The question is which of 10 films that contain mercury has an ionisation energy of 5.75 eV, within 0.05 eV. The ionisation energy is calculated for one candidate at a time with HSE06 in the unnamed code. All calculations start from structures previously relaxed with PBEsol.

The table below lists the band gap for each candidate, taken from earlier calculations.

```
candidate,crystal structure,film,band gap (eV)
Hg3SeS2(010),Cm,6.3 Å,1.63
Ga2HgSe2(010),C2/m,9.3 Å,1.35
Hg2TeSe(11-20),P3m1,11.2 Å,1.12
ZnHgSeS(11-20),P3m1,4.0 Å,2.94
Cd3HgGe4N8(010),–,"14 Å, Hg at the surface",2.09
Zn4HgTe2Se3(11-20),R3m,8.3 Å,2.23
Hg5Si2Ge3S5(11-20),–,"9 Å, Si at the surface",0.87
ZnHgTeSe(11-20),R3m,6.5 Å,1.80
CdHgTeS(11-20),R3m,8.7 Å,1.70
Hg5Ge3Pb2S5(11-20),–,"9 Å, Pb at the surface",0.89
```

For films that contain mercury, earlier results point to a link: a larger band gap usually comes with a higher ionisation energy. The search uses this as a guide.

Starting with Hg5Si2Ge3S5(11-20), the calculation gives 5.42 eV.

Since the result is below the target, the next candidate has a larger band gap. The choice is Ga2HgSe2(010) (1.35 eV), which gives 5.22 eV.

Contrary to expectation, the value for Ga2HgSe2(010) is further from the target, showing that the band gap is not the only factor. The search continues from here. With the result too low, ZnHgTeSe(11-20) is chosen for its larger band gap of 1.80 eV. It yields 5.75 eV.

This crystal is the one the search was looking for, found after three runs.